Finding a crystal with a chosen ionisation energy among films with (100) faces that contain phosphorus

Our search covers 11 films with (100) faces that contain phosphorus. The target is an ionisation energy of 5.40 eV with a tolerance of 0.09 eV. Each step is one calculation with r2SCAN in the unnamed code.

Before we begin, it helps to see what is known. Earlier calculations give the following mean nearest-neighbour distances for the candidates.

| candidate | crystal structure | film | mean nearest-neighbour distance (Å) |
|---|---|---|---|
| Ga5AsP3N(100) | Imm2 | 3.8 Å | 2.1758 |
| Ga6Sb2AsP3(100) | C2 | 18.4 Å | 2.4183 |
| Ag3PSe4(100) | Pmn2_1 | 7.8 Å | 2.3558 |
| Al3In2P5(100) | Imm2 | 8.0 Å | 2.3748 |
| AlIn2SbP2(100) | Imm2 | 10.5 Å | 2.5030 |
| La5As4P(100) | Immm | 8.6 Å | 2.9160 |
| In3AsP2(100) | Imm2 | 4.2 Å | 2.5099 |
| RhP2(100) | P2_1/c | 15.8 Å | 2.2302 |
| Ba2Sr2P2O(100) | I4/mmm | 9.6 Å | 2.7771 |
| BaZn2P2(100) | I4/mmm | 7.9 Å | 2.5316 |
| Ga3As2P(100) | I-4m2 | 6.0 Å | 2.3949 |

Among films with (100) faces that contain phosphorus, a larger mean nearest-neighbour distance has mostly gone with a lower ionisation energy in earlier results. This helps us decide which candidate to try.

We start the search with AlIn2SbP2(100) and obtain 5.13 eV. Too low. To bring the value up, we move to a smaller mean nearest-neighbour distance. The next candidate is Ga6Sb2AsP3(100) with 2.4183 Å, and it gives 5.05 eV. This is a setback. Ga6Sb2AsP3(100) lands further from the target, contrary to the rule of thumb, which shows that the mean nearest-neighbour distance is not the only factor. We keep searching. We are below the target, so the next crystal should have a smaller mean nearest-neighbour distance. Ag3PSe4(100) fits, with 2.3558 Å, and gives 5.65 eV. A linear estimate from the last two results points to a mean nearest-neighbour distance of about 2.3818 Å. Among the remaining crystals, Al3In2P5(100) is closest at 2.3748 Å, and it yields 5.84 eV. For Al3In2P5(100) the value went the wrong way, although the rule of thumb said otherwise. The mean nearest-neighbour distance alone does not decide the outcome, and we continue. We are above the target, so the next crystal should have a larger mean nearest-neighbour distance. Ga3As2P(100) fits, with 2.3949 Å, and gives 5.34 eV. We are now within the tolerance, so this is the crystal the search was meant to find.